# What share of Mg replaced by Ge gives Mg3ZnO4 (Cmmm) the wanted lattice parameter a

Target for Mg3ZnO4 (Cmmm): a lattice parameter a of 6.2571 Å, within 0.0300 Å. I vary the share of Mg replaced by Ge and calculate each setting with PBE in VASP 6.6.1. My calculations are restricted to 0, 33.3, 66.7 and 100 %, so the answer has to come from those runs.

Run 1, at 66.7 %, gives 6.3580 Å. Too high. With a single run I cannot tell the direction, so I make a second run at 0 %, which gives 6.0351 Å. Drawing a straight line through the last two results, I expect the target near 46 %. I run the closest setting, 33.3 %, and get 6.2770 Å. The result matches the target of 6.2571 Å closely enough, so I end the search.

For reference, here are all the runs, in the order I ran them.

| share replaced (%) | a (Å) |
|---|---|
| 66.7 | 6.3580 |
| 0 | 6.0351 |
| 33.3 | 6.2770 |